**Searching crystals of the Cu3Au type that contain zinc for a wanted Debye temperature**

The target is a Debye temperature of 442 K, within 10 K, among 12 crystals of the Cu3Au type that contain zinc. Each candidate's Debye temperature is calculated in turn with PBEsol in GPAW. The candidates and their known mean atomic masses are as follows.

```
candidate  mean atomic mass (u)
ZnPt3                    162.66
VZn3                      61.77
TaZn3                     94.27
HfZn3                     93.66
TiZn3                     61.00
Ti3Zn                     52.25
NbZn3                     72.26
ZnAu3                    164.07
Zn3W                      95.00
ZrZn3                     71.84
MnZn3                     62.77
Zn3Pb                    100.83
```

Among crystals of the Cu3Au type that contain zinc, a higher mean atomic mass has mostly gone with a lower Debye temperature in earlier results. That guided the choice here.

The first candidate is Zn3Pb, with a Debye temperature of 105 K.

Too low. I moved to a lower mean atomic mass with Ti3Zn (52.25 u), which gives 432 K.

That meets the target of 442 K, and the search stops after two runs.